This search goes through 15 crystals that contain cadmium, calculating one effective electron mass at a time with r2SCAN in VASP 6.6.1, until one comes within 0.010 mₑ of 0.090 mₑ.

Earlier calculations give the band gap for every candidate, as shown in the following table.

| candidate | band gap (eV) |
|---|---|
| ZnCd2S3 (I-4m2) | 1.76 |
| CdHClO (P6_3mc) | 3.09 |
| Mg3Zn2CdSe6 (P3m1) | 1.83 |
| Ga2CdGeAs4 (I-42m) | 0.42 |
| MgZn2Cd2Te5 (R3m) | 1.29 |
| Cd3HgS4 (P3m1) | 0.94 |
| Ga2CdO4 (spinel) | 2.30 |
| Sr4MgCdSi4O14 (P-4) | 4.52 |
| CdSnO3 (Pnma) | 1.56 |
| Cd5HgSe3S3 (P3m1) | 0.74 |
| ZnCd2HgSe2S2 (Aem2) | 0.84 |
| Cd4Hg2Te4SeS (C2) | 0.45 |
| ZnCd3HgTe4Se (C222) | 0.74 |
| Sc2CdO4 (spinel) | 3.38 |
| Mg2ZnCd3Te2Se4 (Cm) | 1.32 |

In earlier results for crystals that contain cadmium, the band gap and the effective electron mass mostly rise together, so a larger band gap points to a larger effective electron mass. This guides the choice.

The first candidate is Sc2CdO4, with an effective electron mass of 0.383 mₑ. Too high. The next choice is Cd5HgSe3S3, with a smaller band gap of 0.74 eV, and it yields 0.098 mₑ. That is close enough to 0.090 mₑ, and the search among the crystals is complete.